Our goal is a maximum zone-centre phonon frequency without LO shift of 211 cm⁻¹, within 20 cm⁻¹, and the candidates are 12 crystals of space group R-3m. Each is calculated separately with PET-OMat-S using UPET.

The table below lists, for each candidate, the volume per atom obtained in earlier calculations.

```
candidate   volume per atom (Å³)
ZnFe2Co4Si                  11.3
PbSnS2                      26.0
FeCuSi4                     13.6
ZrRuN2                      10.7
Al4NiIrRu2                  13.2
Ti2Fe4SnC                   12.2
CdSnSe2                     25.9
Ti2C                        13.3
In2Co3                      15.5
Sc5Ga2N7                    11.0
TaCu                        15.6
La2AlAg5                    22.8
```

The choice of candidates is guided by what earlier results show for crystals of space group R-3m, namely that those with a larger volume per atom mostly have a lower maximum zone-centre phonon frequency without LO shift. We start with ZrRuN2, for which the calculation gives 595 cm⁻¹. Since the value lies above the target, we turn to a crystal with a larger volume per atom, namely La2AlAg5 with 22.8 Å³, and obtain 186 cm⁻¹. That result is too low, so a crystal with a smaller volume per atom comes next: TaCu, whose volume per atom is 15.6 Å³. It gives 211 cm⁻¹. With that, the search is over, since this crystal matches the target within the tolerance after three runs.